The question here is which of 14 crystals that contain germanium reaches a volume per atom of 8.88 Å³, give or take 0.60 Å³. We calculated the volume per atom one candidate at a time, using MACE-MPA-0 in MACE 0.3.16. For every candidate the mean atomic mass is already known, and we list it here.

| candidate | structure | mean atomic mass (u) |
|---|---|---|
| Ge2SnSe3 | P4/mmm | 83 |
| NiPtSiGe | Pm | 89 |
| HfSi2GeO8 | P1 | 36 |
| Ni4SiGe3 | I4mm | 60 |
| Hf3GeO8 | R3m | 61 |
| Ti3GeO8 | P4/mmm | 29 |
| Ge4Sn3C | R3m | 82 |
| Ni7Si2Ge2 | P3m1 | 56 |
| Ge4Te2SeS | C2/m | 82 |
| TaGe | rock salt | 127 |
| TiTaGe2 | R-3m | 94 |
| Si3GeSn2 | I-4m2 | 66 |
| RbLaGe2O6 | P4/mmm | 47 |
| NbSi4Ge2C3 | P3m1 | 39 |

Previous results for crystals that contain germanium suggest that the mean atomic mass and the volume per atom tend to rise together: a higher mean atomic mass mostly means a larger volume per atom. We let this guide our choice.

The first candidate is Si3GeSn2, and its volume per atom comes out as 25.47 Å³. The value is above the target, so we picked Ti3GeO8, which has a lower mean atomic mass (29 u). Its result is 9.30 Å³. So this is the crystal we were looking for.